Finding the thickness of a film with (10-10) faces that gives Al3Cu2 (P-3m1) the wanted work function

The task is to find out at which thickness of a film with (10-10) faces the work function of Al3Cu2 (P-3m1) equals 4.60 eV, within 0.01 eV, using calculations with PBE+D3(BJ) in Quantum ESPRESSO 7.5. A different method, PBE, was used earlier to relax the crystal structures. For this question, the runs are limited to 3.6, 7.2, 10.8 and 14.4 Å. Other settings cannot be computed here.

Our first run is at 3.6 Å. It gives 4.31 eV. Here is what we know so far: the first run used the end of the range, and its value is too low. The remaining settings all lie on one side of it. Trying 10.8 Å next, we get 4.55 eV. The last step went the right way but not far enough, so we go further, to 14.4 Å. This gives 4.60 eV. We have hit the target of 4.60 eV closely enough, so no more runs are needed. In total the search took three runs.